## SiO2 (P4_12_12): adjusting biaxial strain in the (001) plane to reach a given maximum zone-centre phonon frequency without LO shift

At what biaxial strain in the (001) plane does the maximum zone-centre phonon frequency without LO shift of SiO2 (P4_12_12) reach 1179.3 cm⁻¹, within 0.7 cm⁻¹? We answer this with PBEsol calculations in VASP 6.6.1. We can carry out calculations at -1.5, -0.75, 0, +0.75 and +1.5 %, and at no other settings.

Starting at -0.75 %, we obtain 1181.1 cm⁻¹. The value is above the target. With only one point the direction is unclear, so a second run at -1.5 % was made, giving 1177.8 cm⁻¹. 1179.3 cm⁻¹ falls between the results for -1.5 % and -0.75 %, two adjacent settings, but neither result is within the tolerance, so no setting qualifies. The best is -1.5 %, with 1177.8 cm⁻¹. A straight line between them meets the target at roughly -1.16 %.